## Determination of the biaxial strain in the (0001) plane that gives NiAs (NiAs type) a specified density

Calculations with r2SCAN in VASP are used to find the biaxial strain in the (0001) plane at which the density of NiAs (NiAs type) comes to 7.75 g/cm³, to within 0.01 g/cm³. Calculations are available only at 0, +0.75, +1.5 and +2.25 %.

A first calculation at +0.75 % yields 7.82 g/cm³. The value obtained so far is too high. Since stretching a crystal usually lowers its density, the next setting is +2.25 %, which gives 7.68 g/cm³.

The last two results, joined by a straight line, point to about +1.50 %. The nearest available setting is used, at +1.5 %, and gives 7.75 g/cm³. This is within the tolerance of the target, and the search ends here.